**Search for a target effective hole mass among crystals of space group P3m1**

We search 10 crystals of space group P3m1 for an effective hole mass of 0.49 mₑ, allowing a tolerance of 0.06 mₑ. Each candidate is treated individually with VASP at the PBE level. Previously calculated values of the band gap are available for all candidates and are reported in the table that follows.

\begin{tabular}{lr}
\hline
candidate & band gap (eV) \\
\hline
Ga3AsP2 & 0.940 \\
Mg4HfGeO8 & 3.378 \\
Sc3Al2InN6 & 1.708 \\
Mg8TeSe3S4 & 1.286 \\
YGaP2 & 0.693 \\
Cs3SbAsCl9 & 2.504 \\
Al3In5N8 & 0.342 \\
YGa2B3N6 & 0.896 \\
CdPbS2 & 1.261 \\
Ti3CO8 & 2.672 \\
\hline
\end{tabular}

Within crystals of space group P3m1, a larger band gap has mostly been found together with a larger effective hole mass in previous results, and this observation informs which candidate is examined next.

For the first candidate, Cs3SbAsCl9, the calculation yields 1.22 mₑ. The result being too high, the search proceeds to Mg8TeSe3S4, whose band gap of 1.286 eV is smaller. It returns 0.47 mₑ. This identifies the crystal sought, and no further candidates need to be examined.